For YSc2In2N5 (C2/m), the question is which share of In replaced by Al yields a band gap of 0.98 eV, within 0.02 eV. The answer is sought through LDA calculations performed with GPAW 26.7.0. The geometries were not optimised in these runs but taken from relaxations performed with r2SCAN. Calculations are available only at the following settings: 0, 25, 50 and 75 %.

The first run, at 0 %, gives 1.35 eV. An extreme setting was used for the first run, and the resulting value exceeded the target. The remaining settings all lie on one side of it. Of these, 50 % came next and gave 0.99 eV. The value is sufficiently close to the target of 0.98 eV, and the search is complete after two runs.